The task is to find, among 10 crystals of space group I-42d, a crystal whose longitudinal speed of sound is 5.5 km/s within 0.1 km/s. Each candidate is calculated in turn with PET-OMAD-S, using UPET 0.3.1. The table below lists the mean atomic mass of every candidate, known beforehand.

```
candidate,mean atomic mass (u)
LiGaSe2,58.7
CdSiAs2,72.6
BeSnAs2,69.4
CuBS2,34.6
CdCN2,38.1
MgCdO2,42.2
LiGaS2,35.2
CdSnP2,73.3
MgGeAs2,61.7
LiGaTe2,83.0
```

Among crystals of space group I-42d, a higher mean atomic mass mostly goes with a lower longitudinal speed of sound, as earlier results show. The search uses this to pick candidates. We start with MgGeAs2 and obtain 4.6 km/s. The value falls short of the target. A crystal with a lower mean atomic mass is next, MgCdO2 with 42.2 u, and it gives 5.5 km/s. The match is within the tolerance, so the search over crystals is complete.